This entry searches 9 crystals that contain aluminium for a Debye temperature of 403.33 K within 10.00 K, calculating one candidate at a time by MACE-MPA-0 in MACE 0.3.16. Earlier calculations give the following values of mean nearest-neighbour distance for the candidates.

| candidate | mean nearest-neighbour distance (Å) |
|---|---|
| Al3Sb3As4P2 (Cm) | 2.505 |
| TiAlWC (P6_3mc) | 2.261 |
| AlGa4Sb5 (I-4) | 2.682 |
| Zr4MnAl7 (Amm2) | 2.729 |
| VAlMoGe3 (Cm) | 2.665 |
| AlGaInSb3 (Cm) | 2.712 |
| Ti3Al2Cu2 (I4mm) | 2.642 |
| LuScAlInO6 (R3) | 2.013 |
| BaSrAl4Ga4 (C2/m) | 2.790 |

In earlier results for crystals that contain aluminium, crystals with a larger mean nearest-neighbour distance mostly had a lower Debye temperature. I rely on this when picking the next candidate.

The first candidate is VAlMoGe3, and its Debye temperature comes out as 500.41 K. That is too high, so I turn to a crystal with a larger mean nearest-neighbour distance: BaSrAl4Ga4, whose mean nearest-neighbour distance is 2.790 Å. It gives 297.90 K. The linear estimate through the last two points is a mean nearest-neighbour distance of 2.725 Å. The nearest candidate still open is Zr4MnAl7, with 2.729 Å. The result is 486.86 K. The search ends without a match. From the results so far and the rule that guided the search, the wanted crystal should have a mean nearest-neighbour distance between 2.729 Å and 2.790 Å, but none of the untried candidates falls in that range. The closest result was that of Zr4MnAl7, at 486.86 K.